For HfRh3Ir3As4 (Amm2), we search for the biaxial strain in the (100) plane that brings the mean nearest-neighbour distance to 2.45 Å. A result within 0.01 Å counts as a match. The method is PBE, and the program is GPAW. Only the following settings are possible for the runs: -2, -1, 0, +1 and +2 %.

We begin with a run at 0 %. It gives 2.48 Å. The value so far is too high. We know that stretching a crystal usually moves its atoms apart. So the next run used −1 %. It gave 2.47 Å. Fitting a straight line to the last two runs, we expect the target at about −3.0 %. We run at −2 %, as close as we can get. The result is 2.45 Å. This is within the tolerance, and the search is finished.